## Search over pressure for a target maximum zone-centre phonon frequency without LO shift in AlCoAg2 (P4/mmm)

We search for the pressure at which the maximum zone-centre phonon frequency without LO shift of AlCoAg2 (P4/mmm) reaches 287.61 cm⁻¹ within 1.00 cm⁻¹, using PET-OMAD-S calculations in UPET. The available settings are limited to 0, 2, 4 and 6 GPa.

Our starting point is 0 GPa, with a result of 279.23 cm⁻¹.
Because the first run already sits at the end of the available range and its result is too low, the search continues on the one remaining side with 4 GPa, which yields 295.13 cm⁻¹.
A straight line through the last two runs reaches the target at about 2.1 GPa. The nearest available setting is 2 GPa, which gives 287.48 cm⁻¹.
This value is within the tolerance, which ends the search.

The table below lists all runs described above in the order in which we performed them.

```
pressure (GPa),"max. phonon at Γ, no LO shift (cm⁻¹)"
0,279.23
4,295.13
2,287.48
```